Target: a density of 4.26 g/cm³ for Si3Ge3N8 (Pm), to within 0.01 g/cm³, by varying the biaxial strain in the (010) plane. Calculations were done with MACE-MPA-0+D3(BJ) in MACE. Only 0, +0.75, +1.5 and +2.25 % can be used as settings for the runs.

The first run, at +2.25 %, gives 4.17 g/cm³. Stretching a crystal usually lowers its density, as is well established. With the value too low, the search moves to +1.5 % and obtains 4.22 g/cm³. From the last two runs, a linear estimate gives roughly +0.90 %. The run at +0.75 %, the closest available, yields 4.26 g/cm³. Close enough to 4.26 g/cm³, so the search is complete.

For reference, the table below gives every run in the order it was made.

| strain (%) | density (g/cm³) |
|---|---|
| 2.25 | 4.17 |
| 1.5 | 4.22 |
| 0.75 | 4.26 |